Among 11 crystals of space group P4/m that contain oxygen, one with an elastic constant C11 of 332.37 GPa within 3.00 GPa is the goal. We compute the elastic constant C11 candidate by candidate with PBEsol in the unnamed plane-wave code.

The table below collects the volume per atom of every candidate, taken from earlier calculations.

| candidate | volume per atom (Å³) |
|---|---|
| Li2TaNbO6 | 11.26 |
| Li2WPbO6 | 11.97 |
| Li2WSiO6 | 9.46 |
| Li2HfWO6 | 11.47 |
| Li2NbVO6 | 10.33 |
| Li2NbBiO6 | 12.02 |
| Li2NbSbO6 | 11.21 |
| Li2TiWO6 | 10.51 |
| Li2WGeO6 | 10.09 |
| Li2ZrWO6 | 11.58 |
| Li2WSnO6 | 11.24 |

Among crystals of space group P4/m that contain oxygen, a larger volume per atom mostly goes with a lower elastic constant C11, as earlier results show. The search uses this to pick candidates.

1. The first candidate is Li2TiWO6, and its elastic constant C11 is 251.50 GPa.
2. Since the value is too low, the search moves to Li2WSiO6, whose volume per atom is smaller at 9.46 Å³. Its result is 332.27 GPa.

With this result, the search has found the crystal it looks for.